Finding a prescribed volume per atom within crystals that contain germanium

Among 14 crystals that contain germanium, we seek one with a volume per atom of 43.04 Å³ (within 0.50 Å³). Candidates are calculated singly, with PBEsol in GPAW 26.7.0, until one meets this.

The table below gives the mean atomic mass of each candidate, which is known in advance.

\begin{tabular}{lrr}
\hline
candidate & structure & mean atomic mass (u) \\
\hline
GePb3C2 & Cm & 119.7 \\
Si3GeSn3 & Cm & 73.3 \\
Ge3Sn & Cm & 84.1 \\
Cu4SiGeO8 & I-4m2 & 34.5 \\
Si2GeC & P1 & 35.2 \\
Zr4Si5Ge3 & Cm & 60.3 \\
Si5GePb2 & Cm & 78.4 \\
YTaSiGe & Pc & 92.6 \\
TiNiSi2Ge2 & C2 & 51.3 \\
Cs2GeSnI6 & Fm-3m & 121.9 \\
RhGe & P2\_13 & 87.8 \\
GeSnSe3S & P1 & 76.7 \\
Zn2CrGe2 & Imm2 & 65.6 \\
SiGe & P-3m1 & 50.4 \\
\hline
\end{tabular}

The choice is guided by earlier results for crystals that contain germanium, in which those with a higher mean atomic mass mostly have a larger volume per atom as well.

1. Starting with Zr4Si5Ge3, we obtain a volume per atom of 16.84 Å³.
2. Since the value falls short of the target, the next candidate should have a higher mean atomic mass. This is Cs2GeSnI6, at 121.9 u, which yields 42.94 Å³.

That matches the target, 43.04 Å³, and the search ends here.